The task is to find the pressure at which the change in volume per atom of Al3NiW (I4mm) reaches -3.16 %, within 0.20 %. This is answered by calculations with SevenNet-l3i5 in SevenNet. A run may be performed at each of the settings 2.5, 5, 7.5 and 10 GPa, but at no other setting.

The search begins at 10 GPa, where the result is -5.63 %.

The first run, at the extreme setting, gave a value that was too low, which leaves only one direction open. The run at 7.5 GPa comes next and yields -4.45 %.

Taking the last two runs and assuming a straight line, the target is expected near 4.8 GPa. The nearest possible setting is 5 GPa, and it gives -3.15 %.

At 5 GPa, the value of -3.15 % meets the target of -3.16 %, and the search is complete after three runs.